For Fe3Ni3Si2 (Pmmm), the density depends on the biaxial strain in the (100) plane. The aim is to find the setting that gives 7.458 g/cm³ within a tolerance of 0.006 g/cm³, and PBE calculations in VASP are used for this. It is assumed that runs are possible at -2, -1, 0, +1 and +2 % and at no other settings.

The first run, at 0 %, gives 7.489 g/cm³. It is known that stretching a crystal usually lowers its density. With the current value too high, the setting is therefore moved to +2 %, and 7.445 g/cm³ is obtained. A straight line through the last two runs reaches the target at about +1.4 %. The nearest available setting is +1 %, which gives 7.461 g/cm³. This value is accepted, as it lies within the tolerance of the target.